Which of 10 crystals of space group Pca2_1 comes to a band gap of 3.817 eV, within 0.200 eV, was determined through successive PBEsol calculations in GPAW, one candidate per run. Earlier calculations give the mean nearest-neighbour distance for each candidate, as shown below.

\begin{tabular}{lr}
\hline
candidate & mean nearest-neighbour distance (Å) \\
\hline
LiGaS2 & 2.27 \\
PdSeS & 2.28 \\
HfS2 & 2.51 \\
CoAsS & 2.26 \\
CdHgS2 & 2.53 \\
ZrSe2 & 2.63 \\
BeSiN2 & 1.71 \\
ZrS2 & 2.51 \\
HfO2 & 2.07 \\
ZrO2 & 2.06 \\
\hline
\end{tabular}

The choice was guided by earlier results for crystals of space group Pca2_1, in which a larger mean nearest-neighbour distance usually accompanied a smaller band gap.

Starting with ZrS2, the calculation gives a band gap of 0.817 eV. As the value is below the target, ZrO2 is chosen next for its smaller mean nearest-neighbour distance of 2.06 Å, and it gives 3.837 eV. This crystal is therefore the one that was sought, and the search ended there.